Here we search for the pressure that gives Sc5In2N7 (I4/mmm) a lattice parameter c of 31.5722 Å, with a tolerance of 0.0200 Å, by running PBEsol calculations in VASP. Runs are available at 0, 3, 6 and 9 GPa and at no other settings.

We start at 0 GPa and get 31.8859 Å.

Our current value is too high. Because pressure usually shortens the lattice parameters, the next run uses 6 GPa, and the result is 31.5711 Å.

This lies within the tolerance, so we are done.